The aim is to establish the pressure for which the mean nearest-neighbour distance of Al8Sn3C3 (C2/m) lies within 0.0020 Å of 2.1307 Å. To this end, runs at several settings were made with PBE in SIESTA 5.4.2. The available settings are restricted to 0, 2.5, 5 and 7.5 GPa, and no intermediate values can be computed.

The search begins at 5 GPa, where the value obtained is 2.1439 Å.

The value obtained so far is too high. Since pressure usually brings the atoms closer together, the next run is made at 7.5 GPa, which gives 2.1312 Å. The deviation from the target is within the tolerance, and the search ends here.